Among 9 crystals that contain bismuth, one with a band gap of 1.239 eV, within 0.040 eV, is sought. Calculations use HSE06 in VASP, for one candidate at a time. The geometries come from an earlier relaxation with PBE.

For all candidates, the mean atomic mass is known in advance. It is given below.

```
candidate	structure	mean atomic mass (u)
NaLi2Bi3S6	C2/m	71.3
Cs2InBiCl6	Fm-3m	80.2
Cs2AgBi	Cmcm	145.7
NaBiTe2	P3m1	121.8
CsK3Ag2Bi2	Pm	110.5
Ga3BiAs2	I-4m2	94.7
K2CuBiBr6	Fm-3m	83.0
SrSnBi2O6	R32	72.0
SnPbBi2O6	R-3	84.0
```

For crystals that contain bismuth, a higher mean atomic mass mostly goes with a smaller band gap. The search uses this trend to pick candidates.

1. First comes NaBiTe2. Its result is 1.383 eV.
2. Since the result is too high, Cs2AgBi comes next. Its mean atomic mass of 145.7 u is higher. The calculation gives 1.221 eV.

This is the crystal that was looked for. The search took two runs.